**The biaxial strain in the (0001) plane at which GaFe3Bi (R-3m) attains a given strain normal to the plane**

Calculations with PBE in GPAW serve to find the biaxial strain in the (0001) plane at which the strain normal to the plane of GaFe3Bi (R-3m) equals -0.978 % within 0.090 %. No settings other than -1.6, -0.8, +0.8 and +1.6 % were accessible to the calculations.

The search starts at +0.8 %, which gives -0.448 %.

The result is too high, and because a crystal that is stretched in a plane usually gets thinner across it, the search moves to +1.6 %, where the value is -0.916 %.

With this value inside the tolerance, no further runs are needed.